## Controlling the band gap of Si3Ge (Pmc2_1) with the shear strain between [001] and [100]: a worked exercise

The band gap of Si3Ge (Pmc2_1) depends on the shear strain between [001] and [100]. We look for the shear strain between [001] and [100] at which it equals 0.605 eV, within 0.010 eV. All runs use MS2 in VASP 6.6.1. The allowed settings are 0, +2.25, +4.5 and +6.75 %, and no others.

Start with a run at 0 %. This gives 0.663 eV. The first setting lies at the end of the range. Its value is too high. So the search continues on the one side that is left, with +2.25 %. This gives 0.639 eV.

A linear estimate from the last two runs gives about +5.4 %. The nearest setting we can use is +4.5 %. There the value is 0.576 eV. The settings +2.25 % and +4.5 % are neighbours. The target 0.605 eV lies between their results. Neither result is within the tolerance, however. The closer of the two is +4.5 %, with 0.576 eV. A straight line between the two results reaches the target at about +3.5 %.